## Which biaxial strain in the (001) plane brings Ni3Sn2Bi2 (C2/m) to the target strain normal to the plane?

This part looks for the biaxial strain in the (001) plane that gives Ni3Sn2Bi2 (C2/m) a strain normal to the plane of 0.772 %, within 0.200 %. All runs use PBEsol in VASP 6.6.1. Calculations are only available at the following settings: -1.5, -0.75, +0.75 and +1.5 %.

We start at -1.5 %, which gives 1.593 %. The value so far is too high. Since a crystal that is stretched in a plane usually gets thinner across it, the next setting to try is -0.75 %, which gave 0.786 %. This is close enough to the target of 0.772 %, and the search ends after two runs.